The task is to find the share of Ge replaced by In at which Si2Ge5Sn (Cm) has a lattice parameter a of 8.221 Å, to within 0.002 Å, using calculations with PBE in GPAW 26.7.0. The set of possible settings is fixed: runs can be made at 0, 5, 10 and 20 %, but not at any other value.

Our first run is at 20 %, and it comes out at 8.246 Å.

Since the first run already sat at an end of the range and came out too high, the search can only move the other way. 5 % gives 8.216 Å.

Because the target falls between the results for 5 % and 20 %, we move to 10 %, between these two settings, and get 8.222 Å.

This result is within the tolerance, which completes the search.

Interpolated between the runs, the setting for exactly 8.221 Å comes out at around 9.17 %.